# Finding a crystal with a set density among crystals that contain lithium

We searched 12 crystals that contain lithium for a density of 7.101 g/cm³ within 0.200 g/cm³, running r2SCAN in the unnamed code on one candidate at a time. For guidance, the mean atomic mass was already available for every candidate, as listed.

```
candidate  structure  mean atomic mass (u)
LiTiS2         P-3m1                    30
LiInSnO4      Pmc2_1                    43
Li2S           Pn-3m                    15
LiIn2Ag       P4/mmm                    86
LiInSe2        I-42d                    70
CsLiMoO4       F-43m                    43
LiCuO         I4/mmm                    29
Li3CrS4        P-43m                    25
LiAuSe      P6_3/mmc                    94
LiCuS       P4_2/mmc                    34
LiCuS         P4/nmm                    34
Li2MgZrO4      I-4m2                    24
```

Among crystals that contain lithium, earlier results had shown that the density was mostly higher where the mean atomic mass was higher. We used this to pick candidates. For the first candidate, Li2S, the density came out as 1.071 g/cm³. To bring the value up, we picked LiAuSe, with a higher mean atomic mass of 94 u, and obtained 7.721 g/cm³. From a straight line through the two latest results, the target lay near a mean atomic mass of 87 u. We took LiIn2Ag, at 86 u, and obtained 7.164 g/cm³. This was the crystal being looked for, and the search ended there.